# The density across crystals of two elements and the search for a desired value

Among 10 crystals of two elements, we seek one whose density is 11.7 g/cm³ within 0.3 g/cm³, calculating candidates one by one with PBE in VASP 6.6.1.

The table below gives the mean atomic mass of each candidate, which is known in advance.

\begin{tabular}{lrr}
\hline
candidate & structure & mean atomic mass (u) \\
\hline
FeMo3 & Cu3Au type & 85.9 \\
SiGe3 & Cu3Au type & 61.5 \\
CdCl3 & R-3m & 54.7 \\
Li5B4 & R3m & 8.7 \\
Al5P2 & P6mm & 28.1 \\
B2Te & cubic Laves & 49.7 \\
Ti2Si3 & P-3m1 & 36.0 \\
Sc5Mo & P4/mmm & 53.5 \\
Si3B4 & P-62m & 18.2 \\
W4Si & Pm-3m & 152.7 \\
\hline
\end{tabular}

Among crystals of two elements, a higher mean atomic mass has generally gone together with a higher density in earlier results. The search makes use of this.

For Li5B4, the first crystal calculated, the density is 1.2 g/cm³. As the result falls short of the target, the next candidate should have a higher mean atomic mass. W4Si, with 152.7 u, yields 11.6 g/cm³. This is the crystal that was looked for, and no further candidates need be examined.